We look for a band gap of 4.866 eV, within 0.100 eV, among 9 crystals of space group Amm2. The band gap is calculated with PBE0@PBE in GPAW 26.7.0, one candidate at a time. Before these calculations, the structures had been relaxed with PBE. Each candidate comes with a known mean atomic mass, listed here:

| candidate | mean atomic mass (u) |
|---|---|
| MgZnCd2Te4 | 103.1 |
| NaYZr2O6 | 39.0 |
| Zr3HfS8 | 59.1 |
| GeSnO3 | 47.9 |
| Zn4TeS3 | 60.7 |
| LaTaPb2O6 | 83.0 |
| Ga3InAsP3 | 61.5 |
| Zr3GeO8 | 39.5 |
| CaHf2SnO6 | 61.2 |

Among crystals of space group Amm2, a higher mean atomic mass mostly goes with a smaller band gap, according to earlier results. That helps us pick the next candidate. We start with Zn4TeS3. The result is 2.254 eV. Too low. The next candidate should have a lower mean atomic mass. We choose NaYZr2O6, whose mean atomic mass is 39.0 u, and get 5.705 eV. The linear estimate from the last two results is a mean atomic mass of about 44.3 u. GeSnO3, at 47.9 u, is the nearest one left. Its result is 2.714 eV. A straight line through the last two results puts the target at a mean atomic mass of about 41.5 u. Of the crystals left, Zr3GeO8 comes nearest, at 39.5 u. It gives 4.821 eV. That is close enough to 4.866 eV. This crystal is the one we wanted.